Determination of the pressure at which CaSn2PbO6 (P4/mmm) attains a target minimum direct gap

The aim was to find the pressure for which the minimum direct gap of CaSn2PbO6 (P4/mmm) equals 1.78 eV to within 0.07 eV. To this end, LDA calculations were run with SIESTA 5.4.2. Structural relaxation had been performed with PBE before the calculations reported here. The accessible settings are restricted to 0, 4, 8, 12 and 16 GPa, and no runs are possible at any other value.

A first calculation was made at 0 GPa, yielding 1.63 eV.

A value below the target was obtained in the first run, which used a setting at one end of the range. The search is therefore continued on the one remaining side, with 4 GPa. The result is 1.96 eV.

The target of 1.78 eV is bracketed by the results for 0 GPa and 4 GPa, two neighbouring settings, yet it is not met within the tolerance by either. Of the two, 0 GPa comes closest, with 1.63 eV. If a straight line is drawn between the results, the target is reached at about 1.8 GPa.